**Reaching a wanted minimum direct gap in SiO2 (rutile) by adjusting the strain along [110] under uniaxial stress**

For SiO2 (rutile), we look for the strain along [110] under uniaxial stress that brings the minimum direct gap to 5.768 eV, allowing a deviation of 0.020 eV, and we do so by running LDA calculations in SIESTA 5.4.2. The calculations, however, can be carried out only at -1.2, 0, +1.2 and +2.4 %, so any answer has to come from among these settings.

The search opens with a run at 0 %, which gives 5.680 eV. We are below the target and need a second point to see which way to go. At +1.2 % the calculation gives 5.555 eV. A straight line through the last two runs reaches the target at about -0.8 %. The nearest available setting is -1.2 %, which gives 5.780 eV. That falls within the tolerance, so no further runs are needed, and the search is complete after three runs.